## Selection among crystals of space group P-43m by transverse speed of sound

We sought, among 12 crystals of space group P-43m, one with a transverse speed of sound of 1.53 km/s, within 0.07 km/s. The transverse speed of sound was calculated for one candidate at a time, using CHGNet 0.3.0 in the chgnet package.

Below, the candidates are listed together with their mean nearest-neighbour distance, taken from earlier calculations.

```
candidate  mean nearest-neighbour distance (Å)
Ga4As3N                                 2.2112
ZnCd3S4                                 2.4569
Si3GeC4                                 1.9095
ZnCd3Te4                                2.7597
ZnCd3Se4                                2.5689
SiGe3C4                                 1.9373
Ga4Sb3As                                2.5873
Ge7Sn                                   2.5243
AlIn3P4                                 2.4582
Al3InP4                                 2.4066
Ga3InAs4                                2.5294
Ga4As3P                                 2.4160
```

The choice of the next candidate was based on earlier results for crystals of space group P-43m, in which a larger mean nearest-neighbour distance mostly accompanies a lower transverse speed of sound.

Starting with Ge7Sn, we obtain a transverse speed of sound of 0.88 km/s.

The result falls short of the target. Moving to a smaller mean nearest-neighbour distance, we calculated Al3InP4 (2.4066 Å) and obtained 2.13 km/s.

From the last two results, a straight line meets the target at a mean nearest-neighbour distance of roughly 2.4631 Å. Among those left, AlIn3P4 is nearest with 2.4582 Å, and its result is 1.35 km/s.

Assuming a linear relation between the last two points, the target corresponds to a mean nearest-neighbour distance of roughly 2.4463 Å. Among the candidates left, ZnCd3S4 is closest at 2.4569 Å, and it yields 1.56 km/s.

The search among crystals stopped here, with the sought crystal identified after four runs.